## Finding a crystal with a given maximum zone-centre phonon frequency without LO shift among crystals that contain magnesium

This search goes through 11 crystals that contain magnesium to find one with a maximum zone-centre phonon frequency without LO shift of 265 cm⁻¹, within 20 cm⁻¹. Candidates are calculated one by one with PBEsol, using the unnamed plane-wave code. The mean atomic mass is known for all candidates and is given below.

```
candidate            mean atomic mass (u)
MgAg2 (cubic Laves)                  80.0
SrYbMg4Sb4 (P2/m)                    84.5
BaMg4 (I4/mmm)                       46.9
MgO (R-3m)                           20.2
MgTaPt2 (P4/mmm)                    148.9
LaMg (CsCl type)                     81.6
MgHfSe3 (R-3)                        87.9
MgZr2N3Cl (P4/mmm)                   40.6
CaMg2ZnCd2S6 (Cm)                    47.6
MgGa3Pt (I4mm)                       85.7
MgHgS2 (P3m1)                        72.3
```

Among crystals that contain magnesium, a higher mean atomic mass mostly goes with a lower maximum zone-centre phonon frequency without LO shift, as earlier results show. We use this to choose among the candidates.

First, MgHfSe3 is calculated. The result is a maximum zone-centre phonon frequency without LO shift of 239 cm⁻¹. To raise the result, we choose a lower mean atomic mass. The candidate LaMg (81.6 u) gives 204 cm⁻¹. Here the rule of thumb fails. The result for LaMg moved away from the target, so the mean atomic mass is not the whole story. We keep searching. To raise the result, we choose a lower mean atomic mass. The candidate MgHgS2 (72.3 u) gives 328 cm⁻¹. Linear estimate: a mean atomic mass of about 77.0 u. Nearest candidate left: MgAg2, with 80.0 u. Result: 266 cm⁻¹. This matches the target of 265 cm⁻¹ within the tolerance, so this crystal is the one we are looking for.